## Screening crystals that contain aluminium for a target band gap

There are 10 crystals that contain aluminium. We need one with a band gap of 4.4 eV within 0.1 eV. Each candidate is run separately with LDA in GPAW. Geometry relaxation was done with a different method, PBE, before these calculations.

Candidates and their known mean atomic mass:

| candidate | structure | mean atomic mass (u) |
|---|---|---|
| AlGaIn2Se6 | R3 | 80.0 |
| Al3GaO6 | R3 | 24.7 |
| AlGa2BiP4 | Pm | 62.4 |
| ScAlGaN3 | I4mm | 30.6 |
| Al4Sb3P | Cm | 63.0 |
| AlCo2Ir | P4/mmm | 84.3 |
| Al2In2AsP3 | R3m | 56.4 |
| Al3Rh | P4/mmm | 46.0 |
| LaYAl2O6 | P-3m1 | 37.8 |
| YAl4GaN6 | Cm | 29.2 |

Earlier results for crystals that contain aluminium show that a higher mean atomic mass mostly goes with a smaller band gap. This guides the choice.

Run 1 is Al2In2AsP3. The band gap comes out at 0.5 eV.

Below target. Next candidate: Al3GaO6, whose mean atomic mass is lower at 24.7 u. Result: 4.5 eV.

This is the crystal in question, and the search is done.